### Exercise: finding a target maximum atomic spin moment among crystals that contain palladium

Which of 8 crystals that contain palladium has a maximum atomic spin moment of 2.22 μB, to within 0.09 μB? The maximum atomic spin moment is calculated for one candidate at a time, with WC in SIESTA. Each crystal structure was first relaxed with PBEsol, and the calculations were then performed on the relaxed structures.

The following table gives the density of states near the Fermi level for each candidate, as found in earlier calculations.

```
candidate    structure  DOS within 0.2 eV of the Fermi level (states/eV per atom)
Co3Pd2PtSi3       Amm2                                                       0.88
Fe2CoPdB2           Cm                                                       0.79
Co2AgPd           P2/m                                                       1.17
Fe2CoPd2          I4mm                                                       0.65
Ni3Pd             R-3m                                                       1.61
Ni6PdPt         P4/mmm                                                       1.56
Fe2PdPt           Pmmm                                                       0.64
Mn3Pd3AsP2         P-6                                                       0.65
```

To guide the choice, we rely on earlier results for crystals that contain palladium: where the density of states near the Fermi level is higher, the maximum atomic spin moment is mostly smaller.

1. First, Fe2CoPd2 is calculated, giving a maximum atomic spin moment of 2.89 μB.
2. Since the value is too high, we try Co3Pd2PtSi3, whose density of states near the Fermi level is higher at 0.88 states/eV per atom. The result is 0.54 μB.
3. The result is below the target, so we move to a crystal with a lower density of states near the Fermi level. We choose Fe2CoPdB2 (0.79 states/eV per atom), which gives 2.33 μB.

Over three runs, no crystal matched. Taking the results and the search rule together, the density of states near the Fermi level of the crystal sought ought to lie between 0.79 states/eV per atom and 0.88 states/eV per atom. No candidate left untried has a value in that range, so the search ends here. The best result was 2.33 μB, for Fe2CoPdB2.